**Finding the shear strain between [11-20] and [1-100] at which ZnS (P6_3mc) attains a chosen minimum direct gap**

Using PW91 in GPAW, I searched for the shear strain between [11-20] and [1-100] at which the calculated minimum direct gap of ZnS (P6_3mc) equals 2.12 eV to within 0.01 eV. I took the crystal structures from earlier relaxations performed with PBEsol. Calculations can be carried out only at the following settings: 0, +1.5, +3 and +4.5 %.

My first run used +3 % and gave a value of 2.16 eV. With the result above the target and no direction yet known, I tried +1.5 % next, which gave 2.19 eV. The last two runs, joined by a straight line, point to about +5.0 %. At +4.5 %, the closest available setting, I obtained 2.12 eV. The result agrees with the target within the tolerance, and the search was complete after three runs.

The table below lists all the runs described above in the order in which I carried them out.

```
strain (%)  minimum direct gap (eV)
3                              2.16
1.5                            2.19
4.5                            2.12
```